This search concerns Sr2TaBiO6 (Pmm2). We want its lattice parameter a to come to 3.9765 Å, within 0.0040 Å, by choosing the pressure. Each setting is calculated with PET-OMat-S in UPET 0.3.1. Settings in between cannot be run. The allowed settings are 0, 2, 4, 6 and 8 GPa.

We start at 0 GPa. The result is 4.0144 Å.

Our value is too high. It is known that pressure usually shortens the lattice parameters. This points to 4 GPa as the next setting. With 4 GPa, the value is 3.9763 Å.

The result agrees with 3.9765 Å within the tolerance. The search ends after two runs.

Interpolation gives a finer answer. Exactly 3.9765 Å would need about 3.98 GPa.